We want the gap between filled and empty levels of AlGaO3 (Cm) to be 1.090 eV, within 0.070 eV. The question is which share of O replaced by N gives this. Calculations with PBE in CP2K answer it. The atomic positions and cells had already been relaxed with PBEsol. The runs can be done at 0, 5.56, 8.33 and 16.67 %. No other settings are possible.

At 0 %, the first calculation gives 3.144 eV. The first run used a setting at one end of the range, and its value is too high. Only settings on one side remain. The next run uses 8.33 %. It gives 1.137 eV. The result lies within the tolerance. We are done after two runs.